**Adjusting pressure to reach a set lattice parameter c in AlInSbP (Pmm2)**

For AlInSbP (Pmm2), the pressure was sought at which the lattice parameter c equalled 6.076 Å to within 0.003 Å. The runs used PET-MAD-S 1.6 in UPET. Only the settings 0, 0.5, 1 and 2 GPa were available for the runs.

Starting at 0 GPa, the calculated value was 6.093 Å.

The current value was too high, and pressure usually shortens the lattice parameters. Accordingly, 0.5 GPa was chosen as the next setting. Its run gave 6.077 Å. With 6.077 Å at 0.5 GPa, the target was met. In total, two runs were made.